**Locating the thickness of a film with (001) faces at which NaF (rock salt) reaches a target band gap**

Calculations with HSE06@PBE in GPAW determine the thickness of a film with (001) faces at which NaF (rock salt) has a band gap of 7.656 eV, to within 0.007 eV. Geometry relaxation was done separately, with PBE. Runs are available only at 4.7, 7, 9.4 and 11.7 Å.

At 4.7 Å the result is 7.540 eV.

The first run used the setting at one end of the range, and its value came out too low. That leaves only the settings on one side, so 9.4 Å is tried next. It gives 7.657 eV.

This meets the target of 7.656 eV within tolerance, so no further runs are needed.